# The biaxial strain in the (010) plane at which AlGa4P5 (Imm2) reaches a target band gap

We look for the biaxial strain in the (010) plane that brings the band gap of AlGa4P5 (Imm2) to 1.614 eV within 0.009 eV, using PBE in CP2K. Runs are possible at -1.5, -1, -0.5 and 0 %, and at no other setting.

We start at 0 % and obtain 1.632 eV. We start at the end of the available settings, and the value comes out too high. The remaining settings all lie on one side, so we take -1 % next and find 1.534 eV.

Between -1 % and 0 % the value crosses the target, so we pick -0.5 %. The result is 1.610 eV. This matches the target 1.614 eV within the tolerance, so no further run is needed. The search uses three runs. Interpolation between the runs puts exactly 1.614 eV at about -0.409 %.